At what pressure does the volume per atom of Ag5Br4F (I4/mmm) reach 20.6 Å³, to within 0.1 Å³? We answer this with PBEsol calculations in ABINIT. Calculations are available only at 0, 1.5, 3 and 6 GPa, so the answer has to be one of these settings.

The search opens with a run at 0 GPa, which gives 22.6 Å³. At present the result is too high. We know that pressure lowers the volume per atom, and this points towards 1.5 GPa. That setting gives 22.0 Å³.

From a straight line through the two latest points, the target should lie at roughly 5.0 GPa. A run at 6 GPa, the nearest setting to this, yields 20.6 Å³. This lies within the tolerance, so 20.6 Å³ counts as reached after three runs in total.